## Tuning the minimum direct gap of KF (rock salt) by biaxial strain in the (001) plane

Target: a minimum direct gap of 6.30 eV ± 0.02 eV for KF (rock salt). Parameter varied: biaxial strain in the (001) plane. Method: WC, FLEUR. Structural relaxation preceded these calculations and was done with PBEsol. The available settings are limited to -1.5, 0, +1.5 and +3 %, and each run uses one of these.

An initial run at +3 % returns 6.00 eV. Since the result at the extreme setting was already too low, the search continues on the one remaining side with 0 %, which gives 6.26 eV. Right direction, insufficient step. Next run at −1.5 %: 6.36 eV. The search ends without a match. Settings −1.5 % and 0 % are adjacent, and their results bracket the target of 6.30 eV, yet both fall outside the tolerance. The closest is 0 %, giving 6.26 eV. Linear interpolation between them places the target at about −0.6 %.